Here the question is which of 10 films with (001) faces that contain boron reaches a work function of 3.70 eV, give or take 0.05 eV. The work function is computed for one candidate at a time, with PBEsol in GPAW.

Earlier calculations provide the mean nearest-neighbour distance of all candidates, listed here.

```
candidate      crystal structure                    film  mean nearest-neighbour distance (Å)
Fe2MoB4(001)                Immm                  18.8 Å                               1.9368
Cr2MoB3(001)                   –  9 Å, Mo at the surface                               1.9570
MnB(001)                    Pnma                   8.1 Å                               1.9286
TiB(001)                    Pnma                  11.3 Å                               2.0271
ScB12(001)                 Fm-3m                  11.1 Å                               1.7409
Ta3Mo2B5(001)                  –  8 Å, Mo at the surface                               2.0460
Ta3Nb2B5(001)                  –  8 Å, Nb at the surface                               2.0589
Ni3B2P(001)                    –   9 Å, P at the surface                               2.0012
NbCr2B3(001)                   –  9 Å, Nb at the surface                               1.9526
TaB(001)                    Cmcm                   9.4 Å                               2.0722
```

Among films with (001) faces that contain boron, a larger mean nearest-neighbour distance has mostly gone with a smaller work function in earlier results. This guides which candidate to try next.

First, Ni3B2P(001) is calculated, with a result of 4.79 eV. The result is too high. Going to a larger mean nearest-neighbour distance leads us to TaB(001) (mean nearest-neighbour distance 2.0722 Å), with a result of 3.69 eV. With this result inside the tolerance, the search stops here, after two runs.